### Biaxial strain in the (001) plane as a handle on the in-plane stress of Ni2SiGe (P2_1)

The task is to find the biaxial strain in the (001) plane that brings the in-plane stress of Ni2SiGe (P2_1) to 2.544 GPa, within 0.200 GPa, using PET-OMat-S in UPET. The runs available to us cover -2, -1, +1 and +2 %, and nothing in between.

Our first run is at -2 %, and it returns -1.479 GPa. With the value too low, and given that more stretching needs more tensile stress, the next setting to try is -1 %. It gives -0.945 GPa.

Still short of the target after that step, so the next run goes further, to +1 %. It gives 1.130 GPa. If the change were linear, the target would be at about +2.4 %. Nearest to that is +2 %, and the run there gives 2.445 GPa. Close enough to 2.544 GPa, and the search ends after four runs.

Below is every run from the steps above, kept in the order they happened.

| strain (%) | in-plane stress (GPa) |
|---|---|
| -2 | -1.479 |
| -1 | -0.945 |
| 1 | 1.130 |
| 2 | 2.445 |